The volume per atom of ZrHf2TiN4 (P2/m) should come to 10.903 Å³, within 0.020 Å³. The question is which biaxial strain in the (001) plane achieves this, and PET-OMAD-S calculations in UPET settle it. Runs were possible at a fixed set of values, namely -1, 0, +1 and +2 %.

We start at 0 %. The result is 11.016 Å³. The result is too high. Basic physics says that stretching a crystal usually gives it more volume. This makes −1 % the sensible next setting. It returns 10.892 Å³. The value falls within the tolerance. With two runs, the search is complete. Interpolating between the calculated points gives about −0.91 % for exactly 10.903 Å³.